At which biaxial strain in the (0001) plane does the in-plane stress of Hf4WC5 (R-3m) reach 4.343 GPa? A deviation of 0.600 GPa is allowed. The runs use MACE-MPA-0 in MACE 0.3.16. The settings at which a calculation may be performed are restricted to -1, -0.5, +0.5 and +1 %.

Start at -0.5 %. The result is -3.086 GPa.

So far the result was too low. It is known that more stretching needs more tensile stress. That pointed to +0.5 % as the next setting. The run gave 2.981 GPa.

The direction was right. The step was too short. So +1 % is next, and it gives 5.870 GPa.

Between +0.5 % and +1 % there is no other setting. The target, 4.343 GPa, falls between their results. Neither is close enough. The best result is 2.981 GPa, from +0.5 %. Interpolating linearly gives an estimate of about +0.74 %.